Among 12 crystals of space group C2, we look for one whose band gap equals 5.4 eV within 0.2 eV. The unnamed code calculates the band gap at the r2SCAN level for one candidate at a time. The following table gives the mean nearest-neighbour distance of the candidates, taken from earlier calculations.

| candidate | mean nearest-neighbour distance (Å) |
|---|---|
| Mg2Cd2HgTe5 | 2.8092 |
| InPSe2S2 | 2.1834 |
| AlGaP2O8 | 1.5715 |
| TiNbSi3Ge | 2.5581 |
| Si4Ge3CO16 | 1.5814 |
| Ge3SnS8 | 2.2387 |
| BaSr2Sn3O6 | 2.1855 |
| Ga4Co6GeSn3 | 2.4577 |
| In2Cu2SeS3 | 2.3679 |
| Au5Sn | 2.9122 |
| AlGaP2S8 | 2.0838 |
| HfTiSi3Ge | 2.6055 |

Earlier results for crystals of space group C2 show that a larger mean nearest-neighbour distance mostly goes with a smaller band gap. This guides the choice of the next candidate.

1. The first candidate is BaSr2Sn3O6, with a band gap of 0.4 eV.
2. The value undershoots, so we select AlGaP2O8, whose mean nearest-neighbour distance of 1.5715 Å is smaller. This gives 5.7 eV.
3. A linear estimate places the target at about 1.6063 Å in mean nearest-neighbour distance, so we run Si4Ge3CO16, whose mean nearest-neighbour distance of 1.5814 Å is nearest. The result is 5.3 eV.

That value meets the target, which identifies this crystal and ends the search.